At which shear strain between [001] and [100] does the electronic permittivity of MgSiAs2 (I-42d) come to 8.702, within a tolerance of 0.004? This is established through calculations with r2SCAN using the unnamed code. Only the settings 0, +1.8, +3.6 and +5.4 % are accessible to calculation.

The search begins at 0 %, where the result is 8.695. At the limit of the range the value obtained was lower than required. The search therefore moves inward to +1.8 %, for which the calculation gives 8.704. This value lies within the tolerance, and the search concludes.